Which of 11 crystals that contain sodium has a longitudinal speed of sound of 3.4 km/s, within 0.2 km/s? To answer this, candidates are calculated one after another using PBE in VASP 6.6.1. The mean nearest-neighbour distance of each candidate is known from earlier calculations and is listed below.

| candidate | structure | mean nearest-neighbour distance (Å) |
|---|---|---|
| NaLiPtH4 | I-4m2 | 1.87 |
| Na8SeS3 | Pm-3m | 2.87 |
| Na3LiBr4 | Pm-3m | 2.96 |
| NaMnF3 | cubic perovskite | 2.27 |
| NaTl2 | P6/mmm | 3.28 |
| Na2O | antifluorite | 2.42 |
| NaBeAs | P6_3/mmc | 2.53 |
| NaLaSO | P4/nmm | 2.57 |
| NaSbO3 | cubic perovskite | 2.14 |
| Na2AlInSi4O12 | C2 | 1.75 |
| NaCuAs | P6_3/mmc | 2.64 |

In earlier work on crystals that contain sodium, those with a larger mean nearest-neighbour distance were mostly found to have a lower longitudinal speed of sound. Candidates are picked with this in mind. A first calculation, for Na2AlInSi4O12, returns 7.2 km/s. The result lies above the target. The next choice, Na8SeS3, has a larger mean nearest-neighbour distance of 2.87 Å and gives 5.0 km/s. This is too high, so a crystal with a larger mean nearest-neighbour distance comes next: NaTl2, whose mean nearest-neighbour distance is 3.28 Å. It gives 1.8 km/s. Linear estimate from the last two results: mean nearest-neighbour distance about 3.08 Å. Closest remaining candidate: Na3LiBr4, at 2.96 Å. Result: 3.4 km/s. This meets the target of 3.4 km/s to within tolerance, and the search among the crystals ends.